The strain along [001] under uniaxial stress is sought at which the band gap of Y2ScInN4 (C2/m) reaches 0.83 eV, within 0.01 eV. This is answered by calculations with PBEsol in Quantum ESPRESSO 7.5. Available settings: -2.4, -1.2, 0, +1.2 and +2.4 %. No other settings can be run.

A first run at +1.2 % gives 0.85 eV. This is too high. From one run, the direction is not known. So a second run is made at 0 %. It gives 0.88 eV. A straight line through the last two runs reaches the target at about +2.0 %. The nearest available setting is +2.4 %. It gives 0.83 eV. This is within the tolerance, and the search ends.

All runs described above are listed below in the order in which they were made.

```
strain (%),band gap (eV)
1.2,0.85
0,0.88
2.4,0.83
```